Aim: the thickness of a film with (10-10) faces that brings the surface energy of InN (wurtzite) to 1.36 J/m², within 0.01 J/m². Method: r2SCAN in the unnamed plane-wave code. The protocol allows runs at 6.1, 9.2, 12.3 and 15.3 Å and at no other settings.

I begin with a run at 12.3 Å and obtain 1.44 J/m².

The value is too high, but I do not yet know the direction. At 6.1 Å, I obtain 1.35 J/m². That meets the target of 1.36 J/m² within the tolerance, and the search ends after two runs.